Target: a density of 4.577 g/cm³ ± 0.007 g/cm³ for AlInSbP (Pmm2). The setting varied is pressure, and each run is a PBEsol calculation in GPAW 26.7.0. The available settings are limited to 0, 0.5, 1 and 2 GPa.

A first calculation at 0 GPa returns 4.557 g/cm³. The current value is too low, and pressure raises the density. The search therefore continued with 1 GPa, which produced 4.630 g/cm³. The last two runs, joined by a straight line, point to about 0.27 GPa. Taking the nearest available setting, 0.5 GPa, gives 4.594 g/cm³. The search closes with no setting found. 0.5 GPa gives the closest result, 4.594 g/cm³, and is one of the two neighbouring settings 0 GPa and 0.5 GPa whose results bracket 4.577 g/cm³. Joining those results with a straight line gives about 0.27 GPa for the target.